Tuning the band gap of SnO2 (rutile) by biaxial strain in the (001) plane

This memo records a search for the biaxial strain in the (001) plane at which SnO2 (rutile) reaches a band gap of 1.28 eV, give or take 0.02 eV. All runs use LDA in ABINIT. I did not relax the structures in this step. They had been relaxed with PBEsol beforehand. For this check, calculations are possible at -4.5, -3, -1.5 and 0 % only, and I cannot add intermediate settings.

At 0 % the result is 0.82 eV. I began at one end of the available settings. The value was too low, so the only settings left to try were on one side, and I continued with -1.5 %. It gave 0.96 eV. A straight line through the last two runs reaches the target at about -4.9 %. The nearest available setting is -4.5 %, which gives 1.27 eV. This is close enough to the target of 1.28 eV, and the search ends after three runs.

All runs from the steps above appear below in chronological order.

```
strain (%)	band gap (eV)
0	0.82
-1.5	0.96
-4.5	1.27
```